## Adjusting strain along [001] under uniaxial stress to reach a target minimum direct gap in TiO2 (Pbcn)

Target for this search: a minimum direct gap of 2.597 eV for TiO2 (Pbcn), within 0.006 eV, set by choosing the strain along [001] under uniaxial stress. The runs are done with PW91 in GPAW 26.7.0. These results rest on structures relaxed earlier with PBE. We can run the calculations at -0.8, 0, +0.8 and +1.6 %, and at no other settings.

At +1.6 %, the first result is 2.541 eV.

Too low at the extreme setting means the remaining settings are all on one side. The next run uses +0.8 % and returns 2.598 eV.

This lies within the tolerance, so the search ends here.

An interpolation between the runs gives about +0.814 % for exactly 2.597 eV.